## ZrHfO4 (P-4m2): strain along [110] under uniaxial stress needed for a given volume per atom

Target: volume per atom of 11.525 Å³ for ZrHfO4 (P-4m2), within 0.010 Å³. Setting to vary: strain along [110] under uniaxial stress. Calculations with PBE in SIESTA. We can compute at -1.6, -0.8, 0, +0.8 and +1.6 % and at no other settings.

First calculation at −1.6 % gives 11.367 Å³. So far the value is too low. We know that stretching a crystal usually gives it more volume. That points to −0.8 %, which gives 11.419 Å³.

A line through the last two points hits the target near +0.83 %. Closest option is +0.8 %. Got 11.525 Å³. That is within the tolerance. We stop here.